Finding a crystal with a given maximum atomic spin moment among crystals that contain arsenic

This search goes through 10 crystals that contain arsenic to find one with a maximum atomic spin moment of 6.66 μB, within 0.20 μB. Candidates are calculated one by one with PBE+U, using VASP.

Each candidate's volume per atom is known from earlier calculations. The values are:

```
candidate            volume per atom (Å³)
EuPt3As (P4/nmm)                     19.6
NiCuAs2O7 (P2_1)                     13.6
Ca2NiAsO6 (I4/m)                     11.2
MnCuAs2O7 (C2)                       13.0
Ba4GdAs2P2 (Cmce)                    32.0
EuAsP9 (Cmc2_1)                      22.4
Mn2CuAs2O8 (P2_1/c)                  13.5
Cs2Fe2As2O9 (P-1)                    19.7
Gd14Sn3As12 (R3)                     25.4
V2CuAs2O10 (P2_1/c)                  12.7
```

Among crystals that contain arsenic, a larger volume per atom mostly goes with a larger maximum atomic spin moment, as earlier results show. We use this to choose among the candidates.

We start with Cs2Fe2As2O9, which gives 4.19 μB. The value is short of the target, so a crystal with a larger volume per atom comes next. For Gd14Sn3As12, with 25.4 Å³, the result is 7.05 μB. Linear estimate: a volume per atom of about 24.6 Å³. Nearest candidate left: EuAsP9, with 22.4 Å³. Result: 6.74 μB. This matches the target of 6.66 μB within the tolerance, so this crystal is the one we are looking for.